# Searching crystals that contain tantalum for a target electron–phonon coupling constant

The task is to find which of 13 crystals that contain tantalum has an electron–phonon coupling constant of 0.74, within 0.02. The electron–phonon coupling constant is computed with PBEsol in the unnamed code, one candidate at a time.

The table below lists the Drude plasma energy of each candidate, taken from earlier calculations.

| candidate | Drude plasma energy (eV) |
|---|---|
| TaNb2CN2 (Amm2) | 3.7 |
| Ta3Ru (Fm-3m) | 5.9 |
| Ta3Mo (Fm-3m) | 8.5 |
| TaNi (P4/nmm) | 4.9 |
| TaNi2Si2 (I4/mmm) | 4.0 |
| TaAu (P4/mmm) | 6.9 |
| TaRh (P4/mmm) | 7.5 |
| TaPt (P4/mmm) | 6.6 |
| TaPt (P4/nmm) | 5.1 |
| TaPd (P4/nmm) | 4.9 |
| TaPd2 (Immm) | 5.6 |
| Ta3Nb (Fm-3m) | 9.0 |
| TaIr (P4/mmm) | 7.7 |

In earlier results for crystals that contain tantalum, candidates with a higher Drude plasma energy mostly showed a larger electron–phonon coupling constant. That trend guides the selection here. The first candidate is TaRh, and its electron–phonon coupling constant comes out at 0.64. Since the value is too low, the next choice is TaIr, whose Drude plasma energy of 7.7 eV is higher. It yields 0.73. That result is within the tolerance, so this crystal is the one sought.